**Screening crystals of three elements for a target maximum zone-centre phonon frequency without LO shift**

I looked for a maximum zone-centre phonon frequency without LO shift of 165.0 cm⁻¹, within 20.0 cm⁻¹, among 10 crystals of three elements. Each candidate was calculated in turn, using PET-OMat-S in UPET 0.3.1. Below is what earlier calculations give for the mean nearest-neighbour distance of each candidate.

```
candidate              mean nearest-neighbour distance (Å)
Ag2Ir3Ru5 (Cmmm)                                    2.6846
HfZnO3 (R-3)                                        2.0467
HfWO5 (Pmc2_1)                                      1.8691
LiCo3C (Pm-3m)                                      2.0127
Hf3VB4 (Pm)                                         2.1231
MgZnSn (half-Heusler)                               2.7980
Al5PtW2 (P4/mmm)                                    2.7270
AlPN2 (P-4m2)                                       1.9178
Ti2HgSn (Pmmm)                                      2.9829
NaLi2P (Heusler)                                    2.7037
```

Earlier results help here. For crystals of three elements, those with a larger mean nearest-neighbour distance mostly show a lower maximum zone-centre phonon frequency without LO shift. So the mean nearest-neighbour distance guides the search.

The first candidate was Hf3VB4. Its maximum zone-centre phonon frequency without LO shift came out at 716.5 cm⁻¹. The result was above the target. So I went to a larger mean nearest-neighbour distance and chose MgZnSn (2.7980 Å). That gave 176.7 cm⁻¹. This one fits, so I stopped here.